The question is which strain along a shortest lattice vector under uniaxial stress gives ZnCdF4 (single layer) a band gap of 6.325 eV, allowing a deviation of 0.006 eV. I answer it with GPAW, at the HSE06@PBE level. Before these calculations I relaxed the crystal structures with a different method, PBEsol. The available settings are limited to 0, +1.2, +2.4 and +3.6 %. No other settings can be run.

The run at 0 % comes first and gives 6.357 eV. I began at an extreme setting, and the value came out too high. That leaves the settings on a single side, and of these I take +1.2 % next. The result is 6.324 eV.

This meets the target of 6.325 eV within the tolerance, so no further run is needed. Interpolation between the runs puts exactly 6.325 eV at about +1.16 %.